This search looks for the biaxial strain in the (100) plane that gives Sr2HfRuO6 (I4/m) a density of 6.755 g/cm³, with a tolerance of 0.010 g/cm³. All runs use MACE-MPA-0 in MACE. The available settings are limited to -2, -1, 0, +1 and +2 %.

Starting at −1 % gives a value of 6.965 g/cm³. It is known that stretching a crystal usually lowers its density. The value so far being too high, 0 % was chosen next and gave 6.893 g/cm³. A linear estimate points to roughly +1.9 %, so the next run is at the nearest setting, +2 %. It gives 6.754 g/cm³. The target of 6.755 g/cm³ is met within the tolerance, and the search is complete.